The share of As replaced by P is varied until the entropy at 298 K of AlAs (zinc blende) comes to 21.46 J/(K·mol of atoms), within 0.30 J/(K·mol of atoms). The runs use PET-OMAD-S in UPET. The available settings are 0, 25, 50, 75 and 100 %, and no others can be run.

At 25 %, the first value is 26.55 J/(K·mol of atoms).

The value lies above the target. Since the direction is not yet known, a second run follows at 0 %. It gives 28.12 J/(K·mol of atoms).

The direction was wrong. Going to the other side, at 50 %, the calculation gives 24.94 J/(K·mol of atoms).

The change was in the right direction but too small. Continuing to 75 % gives 23.22 J/(K·mol of atoms).

That step went the right way, though not far enough. A run at 100 %, further in the same direction, gives 21.51 J/(K·mol of atoms).

The target is met at 100 %, where the value is 21.51 J/(K·mol of atoms). The search needed five runs.